To find which of 8 crystals that contain germanium has a formation energy of -0.4388 eV/atom within 0.1000 eV/atom, I calculated the candidates one by one using MACE 0.3.16 at the MACE-MPA-0 level. The volume per atom of each candidate is known from earlier calculations and is listed in the following table.

\begin{tabular}{lrr}
\hline
candidate & structure & volume per atom (Å³) \\
\hline
GeSnPb2Se4 & P4/mmm & 27.9 \\
Si4GeSn3 & Cm & 25.9 \\
ZrSi2GeO8 & Cmm2 & 9.6 \\
YTaSiGe & Pmc2\_1 & 18.5 \\
MgCdGeSnO6 & R3 & 11.3 \\
Si5Ge & Pm & 20.9 \\
MnIrGe2 & P6/mmm & 16.3 \\
Si3GeO8 & P3 & 16.8 \\
\hline
\end{tabular}

Earlier results show a tendency among crystals that contain germanium: a larger volume per atom mostly goes with a higher formation energy. This served as a guide for the choice.

A first calculation for Si5Ge gave 0.0082 eV/atom. To bring the value down, I chose Si3GeO8, whose volume per atom is smaller at 16.8 Å³. Its result was -2.6704 eV/atom. I estimated the required volume per atom at about 20.2 Å³ with a straight line through the last two points. YTaSiGe, at 18.5 Å³, was the closest match left and gave -0.4762 eV/atom. That places the crystal within the tolerance, and the search among the candidates ended there.